### Finding the pressure that gives VO2 (P4_2/mnm) a target volume per atom

At which pressure does the volume per atom of VO2 (P4_2/mnm) reach 9.581 Å³, within 0.020 Å³? We answer this with HSE06 calculations in the unnamed code. Only 0, 2.5, 5 and 10 GPa can be chosen as settings for a run.

The first run, at 0 GPa, gives 9.721 Å³. So far the result is too high. We know that pressure lowers the volume per atom, and this tells us which side to move to. The next setting is 5 GPa, and it gives 9.540 Å³.

The target lies between the results at 0 GPa and 5 GPa, so we try 2.5 GPa, which lies between them. It gives 9.628 Å³. The settings 2.5 GPa and 5 GPa are neighbours, and 9.581 Å³ lies between their results. Since neither is close enough, we report 5 GPa as the nearest, with 9.540 Å³. A straight line between the two results would give 9.581 Å³ at about 3.8 GPa.